## Search over pressure for the target lattice parameter c of Ge2BiSb3Te8 (Cm)

Objective: find the pressure at which the lattice parameter c of Ge2BiSb3Te8 (Cm) reaches 7.1182 Å, within 0.0200 Å. Method: PET-OMat-S calculations in UPET 0.3.1. Runs are available only at the following settings: 0, 1.5, 3 and 4.5 GPa.

Run 1 at 0 GPa: 7.3638 Å. Value so far: too high. Known behaviour: pressure usually shortens the lattice parameters. Next setting: 1.5 GPa, result 7.2762 Å. From a straight line through the two latest results, the target falls at roughly 4.2 GPa. The closest available setting is 4.5 GPa. It yields 7.0362 Å. The last two runs, joined by a straight line, give an estimate of about 3.5 GPa. The next run is at 3 GPa, the nearest setting available, and gives 7.1272 Å. This meets the target. Final setting: 3 GPa. Final value: 7.1272 Å. Runs used: four runs.